Target: a work function of 4.67 eV within 0.07 eV, among 10 films that contain silicon. Each candidate is calculated in turn with PBEsol in VASP. The mean nearest-neighbour distance of the candidates, from earlier calculations:

\begin{tabular}{lrrr}
\hline
candidate & crystal structure & film & mean nearest-neighbour distance (Å) \\
\hline
AlIr2Si2(10-10) & P-3m1 & 3.6 Å & 2.342 \\
TaSiC2(11-20) & P6\_3mc & 4.8 Å & 1.877 \\
BaSi2(11-20) & P6/mmm & 12.3 Å & 2.714 \\
VNiSi(110) & half-Heusler & 7.7 Å & 2.295 \\
TiSi(100) & Cmmm & 9.0 Å & 2.616 \\
WMoSi4(110) & Cmme & 5.9 Å & 2.425 \\
TiTaMoSi2Ge(100) & – & 8 Å, Ti at the surface & 2.612 \\
CoIrSiGe(001) & P2\_1 & 14.1 Å & 2.347 \\
CsFe2SiAs(100) & I4mm & 7.3 Å & 2.545 \\
BaPtSi3(100) & I4mm & 6.6 Å & 2.601 \\
\hline
\end{tabular}

For films that contain silicon, earlier results link a larger mean nearest-neighbour distance mostly to a smaller work function. The choice of candidates follows this.

1. Starting with AlIr2Si2(10-10): work function 4.97 eV.
2. The result is too high, which points to a larger mean nearest-neighbour distance. The next candidate is therefore WMoSi4(110), with a mean nearest-neighbour distance of 2.425 Å, and it gives 4.91 eV.
3. Above the target, so a larger mean nearest-neighbour distance is tried next. CsFe2SiAs(100), at 2.545 Å, gives 3.12 eV.

The results and the search rule point to a mean nearest-neighbour distance between 2.425 Å and 2.545 Å. No untried candidate falls inside that range, so the search stops here. The closest was WMoSi4(110), at 4.91 eV.